**Matching the minimum direct gap of Ga3AlAs4 (Amm2) to a target by changing the pressure**

The aim is to find the pressure at which Ga3AlAs4 (Amm2) has a minimum direct gap of 1.115 eV, to within 0.030 eV. Calculations use PBE in VASP 6.6.1. Only the settings 0, 2, 4, 6 and 8 GPa can be used.

A first calculation at 6 GPa yields 0.982 eV. Too low. A second run at 8 GPa is needed to see the trend. It gives 1.125 eV. This meets the target. At 8 GPa the value is 1.125 eV. The search took two runs. For exactly 1.115 eV, interpolation between runs gives a setting of about 7.86 GPa.